Which of 15 zinc vacancies has a defect formation energy of 4.503 eV, within 0.200 eV? Candidates are calculated one at a time with MACE-MPA-0 using MACE.

Previously calculated values of the outward shift of the neighbours are shown below. Each row is one candidate.

```
candidate  crystal structure                                      defect  mean outward shift of neighbours (Å)
ScZnInO4                 R3m                Zn vacancy, cell of 27 atoms                                 0.205
ZnAg3               P6_3/mmc                Zn vacancy, cell of 23 atoms                                -0.011
ZnCd3S4                P-43m                Zn vacancy, cell of 31 atoms                                -0.071
ZnGeO3                   R-3                Zn vacancy, cell of 39 atoms                                 0.078
ZnCd3O4                P-43m                Zn vacancy, cell of 31 atoms                                 0.490
Zn6SeS5                 P3m1  Zn vacancy (site 4 of 6), cell of 35 atoms                                 0.005
MgZn4O5                  I-4                Zn vacancy, cell of 29 atoms                                 0.203
Mg2ZnO3                 C2/m                Zn vacancy, cell of 35 atoms                                 0.109
Y3ZnTlP4               P-43m                Zn vacancy, cell of 35 atoms                                 0.182
Zn4CdSe4S                R3m  Zn vacancy (site 2 of 4), cell of 29 atoms                                -0.095
ScZnGaO4                 R3m                Zn vacancy, cell of 27 atoms                                 0.211
ZnIn2S4                    –         Zn vacancy, sheet, cell of 27 atoms                                 0.746
ZnGa2O4               spinel                Zn vacancy, cell of 27 atoms                                 0.085
ZnCdHgS3                P3m1                Zn vacancy, cell of 23 atoms                                 0.006
Na2Zn2O3              P2_1/c                Zn vacancy, cell of 27 atoms                                 0.307
```

Candidates are chosen with one trend in mind. In earlier results for zinc vacancies, those with a larger outward shift of the neighbours mostly show a higher defect formation energy. The first candidate is the Zn vacancy in ScZnInO4. Its defect formation energy comes out as 4.734 eV. The result is above the target. The next candidate should have a smaller outward shift of the neighbours. That is the Zn vacancy in Y3ZnTlP4, at 0.182 Å, which gives 1.283 eV. This lies below the target. Next is the Zn vacancy in MgZn4O5, whose outward shift of the neighbours is larger, at 0.203 Å. Its result is 4.493 eV. This crystal reaches 4.503 eV within the tolerance. The search stops here.